**Choice of biaxial strain in the (0001) plane for a target band gap of ZnS (R3m)**

Target: a band gap of 2.44 eV for ZnS (R3m), within 0.02 eV. The biaxial strain in the (0001) plane is varied, and each run is calculated with r2SCAN in VASP. Results can be obtained for 0, +1.5, +3 and +4.5 %, but not for intermediate or other settings.

We start at 0 % and obtain 2.75 eV. With the value of the first run too high at the extreme setting, the search can proceed in one direction only. It continues with +1.5 %, giving 2.61 eV.

A linear estimate from the last two runs gives about +3.3 %. The closest setting available is +3 %, which yields 2.43 eV. The result meets the target of 2.44 eV within tolerance, so the search stops here, after three runs.